We want to find the biaxial strain in the (0001) plane at which SiSn (P-6m2) has a volume per atom of 26.810 Å³, allowing a tolerance of 0.070 Å³. The calculations use PBE+D3(BJ) in CP2K 2026.2. The available settings for this search are -2.4, -1.6, -0.8 and 0 %, so the answer has to be taken from these alone.

At 0 %, the starting point, the result is 27.317 Å³. Because stretching a crystal usually gives it more volume, a result that is too high tells us which side of the range to try next. We therefore choose -0.8 % and obtain 26.944 Å³. Going further in the same direction, to -1.6 %, gives 26.578 Å³. No setting among those available is within the tolerance. The results for the neighbouring settings -1.6 % and -0.8 % enclose the target of 26.810 Å³, and the nearer one is -0.8 % with 26.944 Å³. If the result varies linearly between them, the target corresponds to about -1.09 %.